The task: find the pressure at which HfAl (Cmcm) has a lattice parameter c of 4.16 Å, within 0.01 Å. We use PBE in SIESTA for each run. Keep the available settings in mind. They are 0, 5, 10, 15 and 20 GPa, and nothing in between.

Our first setting is 0 GPa. It gives 4.30 Å. The last value was too high. Since pressure usually shortens the lattice parameters, the right move is toward 5 GPa. The result there is 4.25 Å. The linear estimate from the last two runs is about 14.0 GPa. The nearest setting is 15 GPa. There we get 4.17 Å. The search ends here, after three runs, since this result meets the target within the tolerance.